The aim is to find the strain along [010] under uniaxial stress at which MnI2 (C2/m) has a band gap of 0.82 eV, to within 0.01 eV. I use LDA in FLEUR MaX-R8.1. All calculations start from structures relaxed with rev-vdW-DF2. Available settings: -1.6, -0.8, 0, +0.8 and +1.6 %. Calculations at other settings are not possible.

The first run, at 0 %, gives 0.87 eV.

This is too high. A single run does not tell me the direction, so I add a run at −0.8 % and get 0.82 eV.

This result lies within the tolerance of the target, and I stop after two runs.